**Solving for biaxial strain in the (0001) plane at a prescribed in-plane stress of GaInTeSe (R3m)**

Task: find the biaxial strain in the (0001) plane at which GaInTeSe (R3m) has an in-plane stress of 2.304 GPa (tolerance 0.300 GPa). Method: LDA, in GPAW 26.7.0. Given: calculations can be carried out at -3, -1.5, +1.5 and +3 % and at no intermediate or further setting.

Run 1 (-1.5 %): -1.425 GPa. The value so far is too low. Since more stretching needs more tensile stress, the next setting is +1.5 %, on the side this indicates. It gives 1.236 GPa. A straight line through the last two runs reaches the target at about +2.7 %. The nearest available setting is +3 %, which gives 2.344 GPa. The result lies within the tolerance around the target 2.304 GPa. The search stops after three runs.